Calculations with PBEsol in VASP are used to determine the share of Si replaced by C at which Si (diamond) has a volume per atom of 10.5 Å³, within 0.7 Å³. Because the runs were restricted to 0, 25, 50, 75 and 100 %, intermediate settings are not considered here.

Starting at 0 %, the calculation returns 20.1 Å³.

Because the opening run at the extreme end of the range already produced a value above the target, the search could move in one direction only. At 25 % the result was 14.6 Å³.

From a straight line through the latest two points, the target is expected at about 44 %. The next run therefore uses 50 %, the closest available setting, and yields 10.4 Å³.

The result is close enough to the target value of 10.5 Å³, so the search ends after three runs.

A complete record of the runs, in the order they were made, is given below.

| share replaced (%) | volume per atom (Å³) |
|---|---|
| 0 | 20.1 |
| 25 | 14.6 |
| 50 | 10.4 |